Adjusting biaxial strain in the (001) plane to reach a set volume per atom for Ge2SiN4 (Pm)

Search over the biaxial strain in the (001) plane for Ge2SiN4 (Pm), target volume per atom 12.169 Å³, tolerance 0.020 Å³. Method SevenNet-l3i5+D3(BJ), program SevenNet 0.13.0. Only the following settings are open for runs: 0, +1, +2 and +3 %.

First run at 0 %: 11.761 Å³. Value too low at this point. Because stretching a crystal usually gives it more volume, the correction points toward +1 %. Run at +1 %: 11.896 Å³.

The last two runs, joined by a straight line, put the target near +3.0 %. At +3 %, the nearest setting, the result is 12.160 Å³. That meets the target 12.169 Å³ within tolerance. Search stopped after three runs.